# Exercise: setting the volume per atom of MnCoPd2 (Pmmm) by changing the biaxial strain in the (100) plane

Using PET-OMat-S in UPET, we search for the biaxial strain in the (100) plane at which the volume per atom of MnCoPd2 (Pmmm) equals 14.28 Å³ within 0.03 Å³. Keep in mind that runs exist for -1.2, 0, +1.2 and +2.4 % only.

At 0 %, the first calculation gives 14.05 Å³. We move to +2.4 %, since the value so far is too low and stretching a crystal usually gives it more volume. This run gives 14.51 Å³. Fitting a straight line through the last two runs gives about +1.2 % for the target. The next run is therefore at +1.2 %, the nearest available setting, and gives 14.28 Å³. This lies within the tolerance of the target, so no further runs are needed.